Out of 16 crystals of space group Cm, which one has a formation energy of −2.0589 eV/atom, to within 0.1000 eV/atom? I calculated the candidates one by one with SevenNet-0+D3(BJ) in SevenNet.

As a guide, the mean atomic mass of all candidates is listed here.

| candidate | mean atomic mass (u) |
|---|---|
| ZnSnO2 | 54.0 |
| ScAl2GaO6 | 26.5 |
| Al2GaTl3TeSe5 | 104.9 |
| Bi2Sb2Te3Se3 | 128.1 |
| ScGaO3 | 32.5 |
| Sc2TiSiO7 | 25.3 |
| SrHfTa2O8 | 63.0 |
| CaZn3O4 | 37.5 |
| Ga4SeS3 | 56.8 |
| PtSn2SeS5 | 74.6 |
| K2BrCl | 48.4 |
| Ga3InSe4 | 80.0 |
| YSc4GaN6 | 35.2 |
| Bi2Te2Se | 150.4 |
| La2SiGeO7 | 44.6 |
| BiSb3Te6 | 134.0 |

To choose the next candidate, it helps that for crystals of space group Cm a higher mean atomic mass has mostly gone with a higher formation energy in earlier results.

First up is Ga3InSe4, and its formation energy is −0.5492 eV/atom. The value is above the target. A crystal with a lower mean atomic mass is needed, so I took ScAl2GaO6 (mean atomic mass of 26.5 u), and it gives −2.8659 eV/atom. Drawing a straight line through the last two points, the target corresponds to a mean atomic mass near 45.1 u. The nearest remaining crystal is La2SiGeO7 (44.6 u), which gives −2.9760 eV/atom. For La2SiGeO7 the result moved away from the target, which shows that the mean atomic mass alone is not a reliable guide. Since the result is too low, I moved to a crystal with a higher mean atomic mass, namely PtSn2SeS5 (74.6 u), which gives −0.4902 eV/atom. From a straight line through the two most recent results, the target should sit at a mean atomic mass of about 55.7 u. The best match left is Ga4SeS3 at 56.8 u, giving −0.6814 eV/atom. This is too high. Going to a lower mean atomic mass leads to K2BrCl, at 48.4 u, which gives −2.0829 eV/atom. So this is the one, and the search ends after six runs.